We look among 11 crystals that contain indium for one with an effective electron mass of 0.374 mₑ, within 0.010 mₑ. The candidates are calculated one after the other with r2SCAN, using VASP.

Previous calculations provide the band gap of each candidate, and the table below gathers them together.

| candidate | band gap (eV) |
|---|---|
| Al2Ga3InAs6 (Cm) | 0.987 |
| AlIn2As3 (Imm2) | 0.810 |
| In2HgSe4 (I-4) | 1.040 |
| ScInO3 (R-3c) | 2.513 |
| NaInSnO4 (Pmc2_1) | 2.317 |
| ZnIn4P4S (R3m) | 0.989 |
| AlGa2In3N6 (Amm2) | 0.908 |
| Ga2In2GeO8 (C2/m) | 2.196 |
| ScIn2N3 (Cmc2_1) | 1.899 |
| Al3Ga2In2Sb7 (I-4m2) | 0.809 |
| Al3In2Sb2P3 (Cm) | 1.345 |

The choice is guided by earlier results for crystals that contain indium, in which those with a larger band gap mostly have a larger effective electron mass as well.

1. Starting with ZnIn4P4S, we obtain an effective electron mass of 0.098 mₑ.
2. Since the value falls short of the target, the next candidate should have a larger band gap. This is ScInO3, at 2.513 eV, which yields 0.366 mₑ.

That matches the target, 0.374 mₑ, and the search ends here.